Calculations with PBEsol in VASP 6.6.1 were used to establish the biaxial strain in its plane at which MoCl3 (single layer) attained an ionisation energy of 5.25 eV, with a tolerance of 0.01 eV. The grid of settings comprised 0, +1.2, +2.4 and +3.6 % only.

A first calculation was made at 0 % and gave 5.22 eV. A value that was too low came from the first run, which used an extreme setting. The remaining settings all lay on one side, so +1.2 % was taken next, with a result of 5.25 eV. This lay close enough to the target of 5.25 eV, and the search stopped after two runs.